Candidate search for a given effective hole mass among crystals of space group P-43m

Which of 8 crystals of space group P-43m has an effective hole mass of 0.61 mₑ, within 0.02 mₑ? The effective hole mass is calculated with mBJ in VASP 6.6.1 for one candidate at a time. Before these calculations, all structures had been relaxed with r2SCAN. The band gap of each candidate is known from earlier calculations:

| candidate | band gap (eV) |
|---|---|
| Y2Mg3As4 | 1.849 |
| In4Sb3P | 0.374 |
| Y2Mg3Bi4 | 1.339 |
| Ga3AlAs4 | 1.753 |
| In4SbP3 | 0.783 |
| Y2Mg3Sb4 | 1.465 |
| Y2Mg3P4 | 2.025 |
| Ga3InSb4 | 0.504 |

Guide for the choice: in earlier results on crystals of space group P-43m, those with a larger band gap mostly had a larger effective hole mass. The search begins with In4SbP3, which gives 0.18 mₑ. The value is too low. Y2Mg3As4, with a larger band gap of 1.849 eV, comes next and gives 0.61 mₑ. This crystal matches the target of 0.61 mₑ. The search ends after two runs.